At which strain along [010] under uniaxial stress does the density of ZnAu7 (P2/m) come to 17.949 g/cm³, within 0.004 g/cm³? Calculations with PBEsol, carried out in VASP 6.6.1, are used to answer this. Only the settings -1.5, -0.75, 0, +0.75 and +1.5 % are available for the runs.

A first run is made at +0.75 %. It gives 17.961 g/cm³. With the value too high, the choice of the next setting follows from physics: stretching a crystal usually lowers its density. The run at +1.5 % gives 17.947 g/cm³. This is within the tolerance, and the search ends here. Interpolated between the runs, the value 17.949 g/cm³ itself lies at about +1.393 %.